Target: a density of 3.11 g/cm³, within 0.40 g/cm³. Candidates: 16 crystals of two elements. Method: rSCAN in VASP 6.6.1, one calculation at a time. Known beforehand: the mean atomic mass of every candidate.

| candidate | structure | mean atomic mass (u) |
|---|---|---|
| LaN | wurtzite | 76.46 |
| Hf3N4 | Fd-3m | 84.50 |
| AlPd | CsCl type | 66.70 |
| MgSe | wurtzite | 51.64 |
| Hf2Sb | P4/nmm | 159.58 |
| MoB | Cmcm | 53.38 |
| CdO2 | Pa-3 | 48.14 |
| GeO2 | R32 | 34.88 |
| TaC | rock salt | 96.48 |
| Mg3Sb | Cu3Au type | 48.67 |
| Mg3Sb2 | P-3m1 | 63.29 |
| BaCl2 | fluorite | 69.41 |
| SiGe | zinc blende | 50.36 |
| V3Ge | Pm-3n | 56.36 |
| LaAg | CsCl type | 123.39 |
| Ag3Pt | P2/m | 129.67 |

Earlier results for crystals of two elements show a trend. Those with a higher mean atomic mass mostly have a higher density. This guides the choice.

The first candidate is AlPd. Its density comes out at 7.79 g/cm³. The result is above the target. So the next pick is GeO2, with a lower mean atomic mass of 34.88 u. It gives 3.07 g/cm³. That is close enough to 3.11 g/cm³. This crystal is the answer.